Using PBE+D3(BJ) in VASP, we look for the share of As replaced by Sb at which AsP (P2_1) has a density of 5.05 g/cm³, give or take 0.05 g/cm³. The settings we can compute are limited to 0, 25, 50, 75 and 100 %.

Our first run is at 100 % and gives 5.55 g/cm³. A first run at the outermost setting gave a value that was too high. The only way to go from there is toward the other end, so we tried 75 % next and got 5.30 g/cm³. From a straight line through the two latest points, the target should lie near 50 %. At 50 %, the nearest available setting, we get 5.05 g/cm³. That is inside the tolerance for a target of 5.05 g/cm³, so we stop after three runs.